# Adjustment of share of Ge replaced by C to obtain a given lattice parameter c in Si3Ge2 (Cm)

This section determines the share of Ge replaced by C at which the lattice parameter c of Si3Ge2 (Cm) reaches 9.62 Å, within 0.06 Å. The question is answered by calculations with PBE in CP2K. For this purpose, computations are limited to the values 0, 25, 50 and 75 %.

The first run, at 25 %, gives 9.29 Å. As the value is too low and the direction of change is not yet known, a second run at 75 % is performed, with a result of 8.48 Å. A straight line fitted to the last two values meets the target at approximately 5 %. The run at 0 %, the setting closest to this estimate, returns 9.66 Å. The result is therefore close enough to the target of 9.62 Å, and the search ends after three runs.